Picking out one of the crystals that contain germanium by its maximum zone-centre phonon frequency without LO shift

The goal is a maximum zone-centre phonon frequency without LO shift of 475 cm⁻¹, with a tolerance of 30 cm⁻¹, among 9 crystals that contain germanium. We work through them one by one with r2SCAN calculations in the unnamed code.

So before starting, here is the volume per atom of each candidate, as found in earlier calculations.

| candidate | volume per atom (Å³) |
|---|---|
| Si3GeO8 (C2/m) | 8.2 |
| SiGeSn2O8 (I-4m2) | 11.0 |
| Ti3AlGe (Pm-3m) | 20.1 |
| Ta2SiGe (Pmm2) | 16.3 |
| Si3Ge5 (R3m) | 21.7 |
| NbRuGe (P-6m2) | 15.3 |
| WMoSi2Ge2 (P4/mmm) | 14.2 |
| Ge5Sn3 (R3m) | 27.4 |
| SiGe4 (I-4m2) | 22.2 |

So for crystals that contain germanium, the earlier results suggest a rule: when the volume per atom is larger, the maximum zone-centre phonon frequency without LO shift is mostly lower. We use that to pick candidates.

First we calculate SiGeSn2O8. The result is 970 cm⁻¹. Too high. We go to a larger volume per atom and take SiGe4, whose volume per atom is 22.2 Å³. That gives 404 cm⁻¹. A linear estimate from the last two results points to a volume per atom of roughly 20.8 Å³. So we take Ti3AlGe, whose volume per atom is 20.1 Å³, and get 492 cm⁻¹. This result falls within the tolerance, which makes this crystal the one being looked for.